Starting from 12 crystals of space group P4/mmm, candidates were calculated one by one with PET-OMAD-S in UPET 0.3.1 to find one with a transverse speed of sound of 3.36 km/s, within 0.10 km/s.

Known values of mean atomic mass for the candidates are listed below.

| candidate | mean atomic mass (u) |
|---|---|
| Al2NiOs | 75.7 |
| SrCa2BiN | 78.2 |
| ZnHgS2 | 82.5 |
| Ti4CN3 | 30.7 |
| ZrHf3N4 | 85.3 |
| Rb2IBr | 94.4 |
| LuBi2IO4 | 98.0 |
| CuRh | 83.2 |
| CsSnICl2 | 89.9 |
| Al2RhRu | 64.5 |
| NiRu | 79.9 |
| LiNiH2 | 16.9 |

Among crystals of space group P4/mmm, a higher mean atomic mass mostly went with a lower transverse speed of sound in earlier results, and the search made use of this.

First, CsSnICl2 was calculated, giving 1.49 km/s. Since the value was too low, Ti4CN3 was calculated next, as its mean atomic mass of 30.7 u was lower. The result was 5.68 km/s. A linear estimate from the last two results placed the target near a mean atomic mass of 63.5 u. The closest remaining candidate was Al2RhRu, at 64.5 u, which gave 3.64 km/s. The straight line through the two latest results met the target at a mean atomic mass of about 69.1 u, and Al2NiOs, at 75.7 u, was the nearest candidate left. It gave 3.33 km/s. The value was within the tolerance, so this crystal was taken as the result of the search.